## Search over strain along [0001] under uniaxial stress for a target mean nearest-neighbour distance of Al3Ag2 (P-3m1)

Target: a mean nearest-neighbour distance of 2.5954 Å (within 0.0030 Å) for Al3Ag2 (P-3m1). The strain along [0001] under uniaxial stress is varied and each setting is calculated with PBE in VASP. The answer is limited to the computed settings, which are -4.5, -3, -1.5 and 0 %.

The search begins at 0 % with a result of 2.6141 Å. So far the value is too high. It is known that stretching a crystal usually moves its atoms apart. Accordingly -1.5 % is tried next and yields 2.5945 Å. With this run the target of 2.5954 Å is reached within the tolerance, after two runs in all. The runs, interpolated, place exactly 2.5954 Å near -1.43 %.